Finding the thickness of a film with (11-20) faces that gives MgBeSe2 (P3m1) the wanted mean nearest-neighbour distance

Target: a mean nearest-neighbour distance of 2.2660 Å for MgBeSe2 (P3m1), within 0.0010 Å, to be reached by adjusting the thickness of a film with (11-20) faces. Runs use PBEsol in VASP. Calculations are available at 5.8, 7.8, 9.7 and 11.6 Å and at no other settings.

Run one is at 9.7 Å and gives 2.2826 Å.
That is too high, and one run does not show which way to go, so a second run is made at 5.8 Å. It gives 2.2666 Å.
Target reached within the tolerance after two runs, so no further runs are needed.